**Which of the films that contain selenium comes closest to a target minimum direct gap?**

Which of 9 films that contain selenium has a minimum direct gap of 0.7 eV, within 0.1 eV? The minimum direct gap is calculated with PBEsol in VASP 6.6.1, one candidate at a time.

Before the search, we gather the mean nearest-neighbour distance of each candidate from earlier calculations into a table.

```
candidate          crystal structure                    film  mean nearest-neighbour distance (Å)
HgSe(110)                zinc blende                   8.7 Å                               2.5934
Pb3TeSeS(100)                   I4mm                   4.4 Å                               2.8534
Sn2PbTe2Se(11-20)               P3m1                   8.8 Å                               2.8856
ZnBeCdSe3(11-20)                P3m1                   4.0 Å                               2.2948
CdSe(11-20)                 wurtzite                  10.8 Å                               2.5993
In4CdP4Se(11-20)                 R3m                   4.2 Å                               2.4835
In2SeS(100)                   Pmn2_1                   6.1 Å                               2.4962
Zn2TeSe(100)                  Pmn2_1                   4.1 Å                               2.4189
Li2In2SeS3(11-20)                  –  8 Å, Se at the surface                               2.4772
```

For films that contain selenium, earlier results suggest that the minimum direct gap tends to be smaller when the mean nearest-neighbour distance is larger. We let this guide the search.

Our first choice is In4CdP4Se(11-20), which gives 1.8 eV.

Too high. We therefore choose Pb3TeSeS(100), whose mean nearest-neighbour distance is larger (2.8534 Å), and find 1.4 eV.

The result is above the target. The next candidate should have a larger mean nearest-neighbour distance, so we take Sn2PbTe2Se(11-20) (2.8856 Å) and obtain 0.7 eV.

Since this crystal meets the target, the search is finished after three runs.